Our goal is a minimum direct gap of 2.484 eV, within 0.100 eV, among 14 crystals of space group P2_1/c. We compute the minimum direct gap of one candidate after another with r2SCAN in VASP 6.6.1.

Earlier calculations give the formation energy of each candidate:

| candidate | formation energy (eV/atom) |
|---|---|
| K2TiCl6 | −2.0724 |
| HfGeO4 | −2.8055 |
| RuP4 | −0.5153 |
| RbAuCl4 | −1.1246 |
| TiSiO4 | −3.0680 |
| TiGeO4 | −2.5747 |
| GeTe2O6 | −1.3820 |
| TaNO | −2.2027 |
| ZrGeO4 | −2.7199 |
| LuScAl2Se6 | −1.3411 |
| TaSN | −1.0390 |
| YTaO4 | −3.5249 |
| NaSb | −0.4554 |
| RhP2 | −0.7402 |

Earlier results on crystals of space group P2_1/c point to a trend: where the formation energy is higher, the minimum direct gap is mostly smaller. This trend guides the choice. We start with RhP2, whose minimum direct gap comes out at 0.852 eV. Too low. A lower formation energy should help, so we try K2TiCl6 (−2.0724 eV/atom) and get 2.524 eV. This is the crystal we are looking for, so the search stops here.